We seek the pressure at which LiGaSiO4 (C2/m) has a volume per atom of 9.454 Å³. A deviation of 0.030 Å³ is accepted. The volume per atom is calculated with PBEsol, using VASP 6.6.1. Calculations are available only at the following settings: 0, 4, 8 and 12 GPa.

The first run, at 4 GPa, gives 9.195 Å³. The current value is too low. We recall that pressure lowers the volume per atom. This points to 0 GPa as the next setting, and the calculation gives 9.454 Å³. This lies within the tolerance of the target, so the search ends.